Exercise: screening crystals of three elements by density

Which of 13 crystals of three elements has a density of 3.554 g/cm³, within 0.300 g/cm³? The density is calculated with PET-OMat-S in UPET 0.3.1, one candidate at a time.

The mean atomic mass is already known for every candidate, as listed below.

```
candidate,mean atomic mass (u)
FeCo3Pd2 (P3m1),74
Ni2IrSi6 (P-3m1),53
GaAl3N4 (Pm),26
NaScF4 (P-6),24
TiGe3O8 (Pmmm),33
CdIr3N (Pm-3m),141
BeFeNi2 (P4/mmm),46
AlSbAs2 (Pmn2_1),75
Rb5Cd2As3 (I4/mmm),88
NiMoP2 (P-3m1),54
Al3Ga2Sb5 (Cm),83
Si3SnS8 (C2),38
CrMoS6 (Fm-3m),43
```

For crystals of three elements, earlier results suggest that the density tends to be higher when the mean atomic mass is higher. We let this guide the search.

For the first candidate, CdIr3N, we obtain a density of 16.327 g/cm³. This is too high, so we turn to a crystal with a lower mean atomic mass: GaAl3N4, with 26 u. It gives 3.934 g/cm³. We are above the target, so we move to NaScF4, with a lower mean atomic mass of 24 u. Its result is 3.611 g/cm³. We have found the crystal we were looking for, which ends the search.